Finding the pressure at which H12C22SN2O2 (P-1) reaches a set band gap

The aim is to find the pressure at which H12C22SN2O2 (P-1) has a band gap of 0.816 eV, to within 0.020 eV. The runs use rVV10 in the unnamed code. The settings available for the runs are 0, 1, 2, 3 and 4 GPa, and no others.

The search opens with a run at 0 GPa, which gives 0.953 eV. The value from the first run, made at the extreme setting, is too high. With only one direction left, we take 1 GPa next. The result is 0.814 eV. This is within the tolerance, so the search ends here.